Task: search 10 point defects in crystals that contain nitrogen for a defect formation energy of 2.219 eV within 0.400 eV, running LDA in VASP for one candidate at a time. Start from outward shift of the neighbours, known for each candidate from earlier calculations.

```
candidate  crystal structure                                                                defect  mean outward shift of neighbours (Å)
Nb3Ga3N8                 P-6                            N vacancy (next to 3 Ga), cell of 27 atoms                                  -0.1
Si9Ge3N16                 P1                            Si vacancy (site 8 of 9), cell of 27 atoms                                   0.5
VW2N3                    R32                                           V vacancy, cell of 23 atoms                                   0.1
Y2Sc3AlN6               P3m1                      Y-on-Sc antisite (site 3 of 3), cell of 36 atoms                                   0.1
HfNbCN                   R3m                                           C vacancy, cell of 27 atoms                                   0.1
Al5GaN6                   Cm                            Al vacancy (site 5 of 5), cell of 35 atoms                                   0.2
NbW2CN2                P-6m2                                           W vacancy, cell of 23 atoms                                   0.1
ScAlN2                  R-3m  Sc vacancy, +2% biaxial strain in the (0001) plane, cell of 31 atoms                                   0.1
Si3N4                 P6_3/m                                          Si vacancy, cell of 27 atoms                                   0.1
GaAlN2                  P3m1                                          Al vacancy, cell of 35 atoms                                   0.2
```

For point defects in crystals that contain nitrogen, earlier results show that those with a larger outward shift of the neighbours mostly have a higher defect formation energy, so the choice follows outward shift of the neighbours.

The search begins with the Si vacancy in Si9Ge3N16, giving 10.141 eV.

This is too high, so a crystal with a smaller outward shift of the neighbours comes next: the Al vacancy in Al5GaN6, with an outward shift of the neighbours of 0.2 Å. It gives 10.114 eV.

To bring the value down, we choose a smaller outward shift of the neighbours. The N vacancy in Nb3Ga3N8 has -0.1 Å and gives 2.074 eV.

This crystal meets the tolerance and ends the search.